The task is to find the biaxial strain in the (001) plane that brings the minimum direct gap of ZnHgI4 (P-4m2) to 1.822 eV, within 0.005 eV. Calculations with SCAN in VASP 6.6.1 answer it. We relax the crystal structures with PBE+D3(BJ) before these calculations. At present the workflow accepts just the settings -2.4, -1.2, 0, +1.2 and +2.4 %.

The first result is 1.837 eV, at -2.4 %.

At the outermost setting the first run gives a value that is too high. The remaining candidates all lie on one side, and the next run, with -1.2 %, gives 1.824 eV.

That meets the tolerance, and the search for 1.822 eV ends here.